## Finding the share of O replaced by S that gives Ca3SiO (Imma) the wanted lattice parameter a

The question here is at which share of O replaced by S the lattice parameter a of Ca3SiO (Imma) reaches 6.797 Å, within 0.030 Å. I answer it with calculations using HSE06 in the unnamed plane-wave code. The setup allows runs at 0, 8.33, 12.5 and 25 %, with no settings in between or beyond these.

The run at 25 % comes out at 6.879 Å. The starting point was the extreme setting, and the value it produced was too high. Because no setting lies further out, the remaining candidates are all on one side. Running 12.5 % gives 6.726 Å. The search ends without a match. The target of 6.797 Å lies between the results of 12.5 % and 25 %, which are neighbours among the available settings, yet both fall outside the tolerance. 12.5 % comes closest, at 6.726 Å. Interpolating linearly between the two gives about 18.3 % for the target.